At what share of Ga replaced by Al does the volume per atom of Ga2O3 (R-3c) reach 8.525 Å³, to within 0.060 Å³? In this example we answer that question with PET-MAD-S 1.6 calculations in UPET. We are limited to a fixed set of settings here, namely 0, 25, 50, 75 and 100 %, so no other values can be chosen.

The first run, at 0 %, gives 9.662 Å³.

Our first run sat at one end of the range of settings, and the value it gave was too high. The only way forward is towards the other end, so we try 25 % next and obtain 9.362 Å³.

The last two runs define a straight line, which crosses the target near 95 %. The closest setting on offer is 100 %. It gives 8.514 Å³.

That is close enough to the target of 8.525 Å³, and we can stop.

For reference, here are all of the runs from this example, in the order we made them.

| share replaced (%) | volume per atom (Å³) |
|---|---|
| 0 | 9.662 |
| 25 | 9.362 |
| 100 | 8.514 |